The band gap of crystals that contain oxygen and the choice of a crystal

The search covers 15 crystals that contain oxygen, with a band gap of 2.3 eV, within 0.2 eV, as the aim. One candidate at a time is calculated with LDA in GPAW. The mean nearest-neighbour distance of each candidate, known from earlier calculations, is listed below.

| candidate | mean nearest-neighbour distance (Å) |
|---|---|
| SrGeO3 (cubic perovskite) | 2.044 |
| Sr2TiNbO6 (P4/mmm) | 2.104 |
| Mn3Cd2O8 (C2/m) | 1.904 |
| Zr2HfTiO8 (Pmm2) | 1.984 |
| Sr2TiSnO6 (Pmm2) | 2.082 |
| LaYO3 (P3m1) | 2.284 |
| Y2Si2O7 (C2/m) | 1.738 |
| TaAlSi2O8 (I-4m2) | 1.680 |
| CuRhO2 (R-3m) | 1.863 |
| Y2VPO8 (I-4m2) | 1.724 |
| SiO2 (rutile) | 1.763 |
| Ba4ZrHfSi4O16 (P4) | 1.818 |
| Fe2O3 (R-3c) | 1.852 |
| ScAgO2 (P6_3/mmc) | 2.036 |
| BeO (wurtzite) | 1.637 |

The choice is guided by earlier results for crystals that contain oxygen, in which the band gap is mostly smaller where the mean nearest-neighbour distance is larger. For Y2VPO8, the first candidate, the band gap comes out as 3.2 eV. Too high. Moving to a larger mean nearest-neighbour distance, the next candidate is Ba4ZrHfSi4O16 (1.818 Å), which gives 4.3 eV. The rule of thumb fails for Ba4ZrHfSi4O16, whose result moved away from the target, so more than the mean nearest-neighbour distance is at work. The search goes on. Since the result lies above the target, the next candidate should have a larger mean nearest-neighbour distance. The choice is Zr2HfTiO8 (1.984 Å), giving 2.7 eV. The last two results, joined by a straight line, point to a mean nearest-neighbour distance of about 2.026 Å. Of the remaining crystals, ScAgO2, with 2.036 Å, is closest and gives 2.3 eV. This crystal is therefore the one sought, found after four runs.